Target: a density of 5.190 g/cm³, within 0.006 g/cm³, for SrFeCO2 (P4/mmm). Setting varied: strain along [001] under uniaxial stress. Method: CHGNet 0.3.0 in the chgnet package. The accessible settings are limited to -0.75, 0, +0.75 and +1.5 %.

The first run, at 0 %, gives 5.141 g/cm³.

The current value is too low, and stretching a crystal usually lowers its density. This points to -0.75 % as the next setting. It gives 5.186 g/cm³.

This matches the target within the tolerance. The search ends here, after two runs.